This section determines which biaxial strain in its plane brings the minimum direct gap of GaTe (single layer) to 2.30 eV within 0.04 eV, using HSE06 in VASP. The geometries had been optimized with PBE prior to the calculations reported here. Calculations are available only at 0, +0.8, +1.6 and +2.4 %.

The first run, at +0.8 %, gives 2.20 eV. The result lies below the target. To find out which way to move, a second run is made at +1.6 %, giving 2.03 eV. A straight line through the last two runs reaches the target at about +0.33 %. The nearest available setting is 0 %, which gives 2.38 eV. The neighbouring settings 0 % and +0.8 % give results on either side of 2.30 eV, both outside the tolerance. No setting in the search satisfies it. The best available is 0 %, with 2.38 eV, while a linear estimate puts the target at about +0.36 %.